## Screening of crystals that contain nitrogen for a given elastic constant C12

Calculations with PBEsol in VASP were used to find which of 9 crystals that contain nitrogen has an elastic constant C12 of 124.8 GPa, within 4.0 GPa. We calculated one candidate at a time. Previous calculations give the volume per atom of all candidates. They are summarised in the table that follows.

| candidate | structure | volume per atom (Å³) |
|---|---|---|
| CsMg4AsN2 | P4/mmm | 19.89 |
| YGa3N4 | P-43m | 12.86 |
| AlGa5As2N4 | P3m1 | 14.56 |
| AlGaB2N4 | P-42m | 8.20 |
| YSc2AlN4 | I4/mmm | 11.44 |
| Al3As2N | I-4m2 | 17.70 |
| Zr2TaC2N | P-3m1 | 11.80 |
| YScN2 | P-4m2 | 15.95 |
| Li4BN2Cl | P4/mmm | 17.12 |

In earlier results for crystals that contain nitrogen, crystals whose volume per atom is larger mostly have a lower elastic constant C12. We rely on this trend when selecting candidates. We started with AlGaB2N4, which gave 189.8 GPa. With the result above the target, we turned to YGa3N4, whose volume per atom of 12.86 Å³ is larger. It yielded 132.7 GPa. A straight line through the last two results puts the target at a volume per atom of about 13.50 Å³. Of the remaining candidates, AlGa5As2N4 comes nearest, at 14.56 Å³, and it gave 61.9 GPa. The search ended without a match. Given the results so far and the rule that guided the search, the wanted crystal should have a volume per atom between 12.86 Å³ and 14.56 Å³. None of the untried candidates falls within this interval. The closest result was that of YGa3N4, at 132.7 GPa.